At which biaxial strain in the (0001) plane does the minimum direct gap of Si6Ge7Sn (R3) come to 0.801 eV, within 0.020 eV? We answered this with PBEsol calculations in VASP 6.6.1. Only -1.6, -0.8, 0, +0.8 and +1.6 % are available as settings for the runs.

The first run, at 0 %, gives 1.184 eV.

Too high. The next run, at −0.8 %, shows which way to go: it gives 1.257 eV.

The value moved away from the target. The next run, at +1.6 % on the other side, gives 0.789 eV.

This lies within the tolerance, which ends the search after three runs.

Interpolated between runs, 0.801 eV is reached at about +1.551 %.